Which of 12 crystals of space group R3m that contain phosphorus has a longitudinal speed of sound of 5.5 km/s, within 0.1 km/s? The longitudinal speed of sound is calculated with GFN1-xTB in tblite for one candidate at a time.

The mean nearest-neighbour distance of every candidate is known from previous calculations and is collected in the following table.

| candidate | mean nearest-neighbour distance (Å) |
|---|---|
| Al5As4P | 2.401 |
| In2AsP | 2.590 |
| B5P4N | 1.859 |
| Al4AsP3 | 2.390 |
| Ga5As2P3 | 2.453 |
| Al2In3P4N | 2.386 |
| In5As2P3 | 2.592 |
| Ga5SbAs3P | 2.491 |
| Al2AsP | 2.385 |
| In5P4N | 2.480 |
| Al4As3P | 2.399 |
| Ga2AsP | 2.452 |

The choice of candidates rests on earlier results for crystals of space group R3m that contain phosphorus: in these, a larger mean nearest-neighbour distance usually comes with a lower longitudinal speed of sound.

Ga2AsP is taken first, with a result of 4.9 km/s. The value falls short of the target, so the search moves to a smaller mean nearest-neighbour distance, taking Al4AsP3 (2.390 Å). Its result is 6.6 km/s. The result is too high. The next candidate therefore has a larger mean nearest-neighbour distance: Al5As4P, at 2.401 Å, which gives 5.5 km/s. It is thus the crystal that was looked for.